For GaInS3 (C2/m), we ask which biaxial strain in the (001) plane gives a minimum direct gap of 0.672 eV, with a tolerance of 0.008 eV, and answer it with rev-vdW-DF2 runs in CP2K 2026.2. Structural relaxation was done separately, with r2SCAN. Runs can be performed at -0.5, 0, +0.5 and +1 %, but not at any intermediate setting.

We start at 0 %, which gives 0.622 eV. The result falls short of the target, and with one point the direction is unclear. At +1 % we obtain 0.510 eV. Drawing a straight line through the latest two points puts the target near -0.45 %. At -0.5 %, the closest setting, the result is 0.676 eV. That result meets the target of 0.672 eV within the tolerance, and we stop after three runs.

The table below lists all runs described above, in the order in which they were made.

| strain (%) | minimum direct gap (eV) |
|---|---|
| 0 | 0.622 |
| 1 | 0.510 |
| -0.5 | 0.676 |